Finding the strain along [11-20] under uniaxial stress at which CuCSN (P6_3mc) attains a chosen band gap

Using DD-r2SCANH in VASP, I searched for the strain along [11-20] under uniaxial stress at which the calculated band gap of CuCSN (P6_3mc) equals 4.060 eV to within 0.008 eV. For the geometries, I used structures relaxed beforehand with a different method, HSE06. Calculations can be carried out only at the following settings: -4.5, -3, -1.5 and 0 %.

I started the search at 0 %, which gave 4.111 eV.

Starting from an extreme setting gave a value that was too high. With every remaining setting on one side, -3 % was tried next, and the result was 4.003 eV.

A linear estimate from the last two runs places the target near -1.4 %. I therefore ran at -1.5 %, the closest setting available, and obtained 4.059 eV.

With this value inside the tolerance, I stopped the search after three runs in total.